At which strain along [0001] under uniaxial stress does the transverse strain of Mg4SiGeO8 (P3m1) come to 0.5 %, within 0.1 %? We settle this by calculations with rigid-ion Morse in LAMMPS 22 Jul 2025. Calculations are available only at the following settings: -1.6, -0.8, +0.8 and +1.6 %.

We begin at −0.8 % and obtain 0.2 %.

The value so far is too low. Since a crystal that is stretched in one direction usually shrinks across it, the next setting to try is −1.6 %, which gives 0.5 %. This is within the tolerance, so the search ends here after two runs.